Mean nearest-neighbour distance of NiAs (NiAs type) as a function of biaxial strain in the (10-10) plane

This experiment determines, with PET-OMat-S in UPET 0.3.1, the biaxial strain in the (10-10) plane at which NiAs (NiAs type) has a mean nearest-neighbour distance within 0.0002 Å of 2.4433 Å. No setting other than -1.5, 0, +1.5 and +3 % can be used in the runs.

At 0 % the first result is 2.4429 Å. At this stage the result is too low, and stretching a crystal usually moves its atoms apart. Setting +1.5 % is therefore run next. It gives 2.4434 Å.

That lies within the tolerance, and no further runs are needed. Interpolated between neighbouring runs, exactly 2.4433 Å falls at about +1.20 %.